Matching a wanted quasiparticle mass enhancement within crystals that contain selenium

Using w2dynamics 1.1.5 on the bands of Quantum ESPRESSO 7.5 with PBEsol+DMFT, we calculate the quasiparticle mass enhancement of 12 crystals that contain selenium one by one until one comes to 1.031, within 0.020. The crystal structures had been relaxed with r2SCAN+D3(BJ) before these calculations. DMFT describes the paramagnet at 600 K.

The table lists the maximum instantaneous d-shell moment for each candidate, taken from earlier calculations.

<table>
<tr><th>candidate</th><th>structure</th><th>max. instantaneous moment of a d shell (μB)</th></tr>
<tr><td>VSe2</td><td>R3m</td><td>1.9</td></tr>
<tr><td>TiMoSe2S2</td><td>P3m1</td><td>1.8</td></tr>
<tr><td>TiTeSe</td><td>P2_1/m</td><td>1.5</td></tr>
<tr><td>PdTeSe</td><td>P3m1</td><td>0.9</td></tr>
<tr><td>VSe2</td><td>CdI2 type</td><td>1.9</td></tr>
<tr><td>TiSe2</td><td>Pa-3</td><td>1.5</td></tr>
<tr><td>VSn3Se8</td><td>P-3m1</td><td>2.1</td></tr>
<tr><td>PdSe2</td><td>Pnnm</td><td>0.9</td></tr>
<tr><td>NiPt2Se6</td><td>R-3</td><td>1.1</td></tr>
<tr><td>TiSe2</td><td>R-3m</td><td>1.5</td></tr>
<tr><td>V2Se</td><td>P4/nmm</td><td>1.9</td></tr>
<tr><td>NbSe2</td><td>P6_3/mmc</td><td>1.7</td></tr>
</table>

The choice is guided by earlier results for crystals that contain selenium: where the maximum instantaneous d-shell moment is larger, the quasiparticle mass enhancement is mostly larger as well.

First, NiPt2Se6: the result is 1.147. Too high. The next choice is PdTeSe, whose maximum instantaneous d-shell moment of 0.9 μB is smaller, and its result is 1.023. That meets the target of 1.031 within the tolerance. The search ends here, after two runs.